Selecting from point defects in crystals that contain arsenic by change in volume per atom

Which of the 13 point defects in crystals that contain arsenic reaches a change in volume per atom of −1.82 %, within 0.10 %, follows from calculations with LDA in Quantum ESPRESSO 7.5, run for one candidate at a time. The following table gives the distance to the site's neighbours of each candidate from earlier calculations.

| candidate | crystal structure | defect | mean distance to neighbours (Å) |
|---|---|---|---|
| Al2SbAs | R3m | Cd-doped, cell of 28 atoms | 2.6462 |
| Ga2SbAs | P-4m2 | 25% Sn, +2.4% biaxial strain in the (001) plane | 2.5795 |
| GaIn5As3N3 | P31m | Sb-doped, cell of 36 atoms | 2.6787 |
| Al3Ga3As5P | P3m1 | Te-doped, cell of 48 atoms | 2.6470 |
| AlGa2SbAs2 | P3m1 | 25% Zn | 2.5340 |
| NiAs2 | Pnnm | 25% Mn | 2.3020 |
| Al4Ga2As5P | P3m1 | Ge-doped, cell of 36 atoms | 2.4110 |
| Al2InAsN2 | I-4m2 | Zn-doped, cell of 30 atoms | 2.0552 |
| GaIn5As3P3 | P3m1 | Sn-doped, cell of 48 atoms | 2.5613 |
| Ga5AsP4 | R3m | Ge-doped, cell of 30 atoms | 2.3806 |
| Ga3InAs4 | P-43m | 25% Si | 2.4253 |
| TiAsCl | P3m1 | 25% S, −1% biaxial strain in the (0001) plane | 2.3924 |
| GaInSbAs | R3m | 25% Zn, +1.5% biaxial strain in the (0001) plane | 2.5551 |

For point defects in crystals that contain arsenic, earlier results link a larger distance to the site's neighbours to a larger change in volume per atom in most cases. The choice of the next candidate follows this trend.

The first candidate is Sn-doped GaIn5As3P3. Its change in volume per atom is 0.42 %.

The value is too high, so NiAs2 with 25% Mn, with a smaller distance to the site's neighbours of 2.3020 Å, comes next and gives −1.86 %.

This crystal is the one the search looks for, so the search stops here.